The question here is which biaxial strain in the (0001) plane gives K4ZnP2 (R-3m) a volume per atom of 34.392 Å³, to within 0.040 Å³. Calculations with PBE, run in GPAW, are used to answer it. Calculations are available only at the following settings: -0.5, 0, +0.5 and +1 %.

Starting at 0 %, the result is 34.664 Å³. The present result is too high, and stretching a crystal usually gives it more volume. This points to -0.5 % as the next setting. There the value comes out at 34.379 Å³. With this the target of 34.392 Å³ is met within the tolerance, and the search is complete. Interpolation between the calculated points suggests that 34.392 Å³ is met exactly at about -0.477 %.